Searching among bismuth-doped crystals for a crystal with a chosen change in volume per atom

Which of 15 bismuth-doped crystals has a change in volume per atom of 4.04 %, to within 0.20 %? The change in volume per atom is calculated for one candidate after another with PBEsol in VASP.

Earlier calculations already provide distance to the site's neighbours for all candidates, summarised in this table.

```
candidate    crystal structure                                                              defect  mean distance to neighbours (Å)
Zr2Hf2CN3                 P3m1                                          Bi-doped, cell of 32 atoms                             2.43
AlAgTe2                   R-3m                                          Bi-doped, cell of 28 atoms                             2.93
Si5Sn                    I-4m2                                          Bi-doped, cell of 30 atoms                             2.65
ZnAlGaS4                   I-4                                          Bi-doped, cell of 35 atoms                             2.74
MgZnCdO3                  P3m1  Bi-doped, −1% biaxial strain in the (0001) plane, cell of 24 atoms                             2.29
GePbTeS                    R3m                                          Bi-doped, cell of 28 atoms                             2.79
Si2Ge3C                   P3m1                                          Bi-doped, cell of 24 atoms                             2.62
Hf2Ti5N7                  C2/m                                          Bi-doped, cell of 28 atoms                             2.34
Nb4Co4Sn3Pb              P-43m                                          Bi-doped, cell of 24 atoms                             2.58
TiSi                      Cmmm                                          Bi-doped, cell of 32 atoms                             2.89
AuSb2                     Pa-3                                          Bi-doped, cell of 24 atoms                             2.88
Hf2Nb2CN3                   Pm                                          Bi-doped, cell of 32 atoms                             2.37
TaNbP2                    Pmm2                                          Bi-doped, cell of 32 atoms                             2.71
PdSb                 NiAs type                                          Bi-doped, cell of 32 atoms                             2.84
HfCdB2O6                   R-3                                          Bi-doped, cell of 40 atoms                             2.41
```

Guiding the choice is a rule from earlier results for bismuth-doped crystals: as distance to the site's neighbours rises, change in volume per atom mostly falls.

For the first candidate, Bi-doped AuSb2, the change in volume per atom comes out at 0.67 %. The value lies below the target. A candidate with a smaller distance to the site's neighbours is needed. Bi-doped Zr2Hf2CN3, at 2.43 Å, gives 2.24 %. Since the result is too low, Bi-doped MgZnCdO3 is chosen next for its smaller distance to the site's neighbours of 2.29 Å, and it gives 4.60 %. Next, Bi-doped Hf2Ti5N7 is chosen, since its distance to the site's neighbours of 2.34 Å lies nearest to the 2.32 Å given by a straight line through the last two results. It gives 4.82 %. This moved away from the target. Clearly distance to the site's neighbours is not the only factor, as Bi-doped Hf2Ti5N7 shows, and the search continues. Since the result is above the target, Bi-doped HfCdB2O6 is chosen next for its larger distance to the site's neighbours of 2.41 Å. Its result is 3.93 %. With this result the crystal that was looked for has been found.